## Finding the biaxial strain in the (001) plane for a set mean nearest-neighbour distance in Ba2TiSnO6 (P4/mmm)

Here, CHGNet 0.3.0 calculations in the chgnet package locate the biaxial strain in the (001) plane that gives Ba2TiSnO6 (P4/mmm) a mean nearest-neighbour distance of 2.188 Å to within 0.001 Å. Runs are possible at -1.5, -1, -0.5 and 0 % only.

At 0 %, the first calculation gives 2.192 Å. The value so far is too high. Since stretching a crystal usually moves its atoms apart, the search moves to -1 %, which gives 2.186 Å.

A linear estimate from the last two runs puts the target near -0.67 %. The run at -0.5 %, the closest setting available, gives 2.189 Å. With this result inside the tolerance, the search concludes after three runs.